Among 14 crystals that contain phosphorus, the aim was to find one with a band gap of 0.42 eV within 0.07 eV. The band gap was calculated for one candidate at a time with HSE06 in PySCF 2.15.1. Prior to these calculations, the structures were relaxed with PBE.

The table below lists the mean atomic mass, known in advance for each candidate.

| candidate | structure | mean atomic mass (u) |
|---|---|---|
| Al4SbAsP2 | P-42m | 45.82 |
| Al4Sb2AsP | Pm | 57.17 |
| B2PN | P-4m2 | 16.65 |
| Li3LaBiP | P3m1 | 66.61 |
| Ga3As2P | P3m1 | 65.00 |
| BaCd2P2 | P-3m1 | 84.82 |
| Ga4Sb2AsP | Pm | 78.54 |
| Ga4SbAsP2 | P-42m | 67.19 |
| TaNbP4 | Cm | 66.29 |
| In2SbP | P-4m2 | 95.59 |
| Al3InAs2P2 | Pm | 50.94 |
| OsP2 | Pnnm | 84.06 |
| Al2Ga2SbAs2P | Amm2 | 62.00 |
| Al4AsP3 | P-43m | 34.47 |

Earlier results for crystals that contain phosphorus showed that those with a higher mean atomic mass mostly had a smaller band gap. This guided the choice of candidates. For Al2Ga2SbAs2P, the first crystal calculated, the result was 0.89 eV. The next candidate, Ga4Sb2AsP, was chosen for its higher mean atomic mass of 78.54 u, because the previous value was too high. It gave 0.43 eV. With this result, the crystal that was looked for had been found.